SnSiO4 (Pc): strain normal to the plane against biaxial strain in the (001) plane

This search varies the biaxial strain in the (001) plane for SnSiO4 (Pc). The target is a strain normal to the plane of 0.873 %, give or take 0.080 %. The calculations use r2SCAN in VASP. Runs are possible only at -2, -1, +1 and +2 %.

The search begins with a run at +2 %, which gives -0.742 %.
The value so far is too low. We know that a crystal that is stretched in a plane usually gets thinner across it. This points to -1 % as the next setting. It gives 0.412 %.
A straight line through the two latest points suggests -2.2 %. Running at -2 %, as close as the settings allow, gives 0.826 %.
This is within the tolerance of the target, 0.873 %. The search ends here, after three runs.